To find the biaxial strain in the (010) plane giving VW2MoS8 (Pmm2) a volume per atom of 17.318 Å³ (tolerance 0.040 Å³), a series of PBE+D3(BJ) calculations was run in VASP 6.6.1. Calculations are available only at the following settings: -1.5, -0.75, 0, +0.75 and +1.5 %.

Run 1 at 0 % gives 17.076 Å³.

Stretching a crystal usually gives it more volume, and the value so far is too low. The next run accordingly uses +1.5 % and yields 17.513 Å³.

A straight line through the last two runs reaches the target at about +0.83 %. The nearest available setting is +0.75 %, which gives 17.294 Å³.

This is within the tolerance, and the search ends.